Setting the mean nearest-neighbour distance of WP2 (Cmc2_1): a search over biaxial strain in the (100) plane

Target: a mean nearest-neighbour distance of 2.2692 Å for WP2 (Cmc2_1), within 0.0030 Å. Variable: biaxial strain in the (100) plane. Method: HSE06 in the unnamed plane-wave code. Runs are available only at -2, -1, 0, +1 and +2 %.

At 0 % the result is 2.2580 Å. Current result: too low. Because stretching a crystal usually moves its atoms apart, the search moves to +2 %. Result: 2.2810 Å.

By a linear estimate the target lies at about +1.0 %. The next run is at the nearest available setting, +1 %: 2.2694 Å. The target was 2.2692 Å. This result is within tolerance, and the search stops here.